Matching a wanted minimum direct gap within crystals of three elements

Target: a minimum direct gap of 5.55 eV within 0.20 eV, among 10 crystals of three elements. Each candidate is calculated in turn with GLLB-SC in GPAW. Before these calculations, each structure was relaxed with PBEsol.

The mean atomic mass of each candidate is already known:

| candidate | mean atomic mass (u) |
|---|---|
| K2SeBr6 (Fm-3m) | 70.7 |
| TaNbO5 (P2/m) | 50.6 |
| Li2SiO3 (Cmc2_1) | 15.0 |
| SrTiO3 (P4mm) | 36.7 |
| NaScO2 (R-3m) | 25.0 |
| CdPbSe2 (R-3m) | 119.4 |
| In2Si2O7 (C2/m) | 36.2 |
| HfSi2N4 (R3m) | 41.5 |
| Ba2HfO4 (I4/mmm) | 73.9 |
| GaPO4 (I-4) | 27.4 |

Among crystals of three elements, those with a higher mean atomic mass have mostly had a smaller minimum direct gap in earlier results, and the choice of candidates follows this.

The first candidate is HfSi2N4, with a minimum direct gap of 4.42 eV. To bring the value up, NaScO2 with a lower mean atomic mass (25.0 u) is calculated next: 7.92 eV. The last two results, joined by a straight line, reach the target at a mean atomic mass of about 36.2 u. Of the remaining crystals, In2Si2O7 with 36.2 u is closest. It gives 5.66 eV. The result is within the tolerance, and this crystal is the one sought.